The aim was to identify the biaxial strain in the (001) plane at which GaB2PN2 (I-4m2) has a density of 4.12 g/cm³, within 0.01 g/cm³. To this end, PBEsol calculations were carried out with CP2K 2026.2. Runs can be performed only at the settings 0, +1.2, +2.4 and +3.6 %, and no intermediate values are accessible.

The search was started at +1.2 %, where 4.25 g/cm³ was found.

The value obtained so far was too high. Since stretching a crystal usually lowers its density, the search moved to +3.6 %, which gave 4.12 g/cm³. The deviation from the target of 4.12 g/cm³ is smaller than the tolerance, and the search was stopped at this point.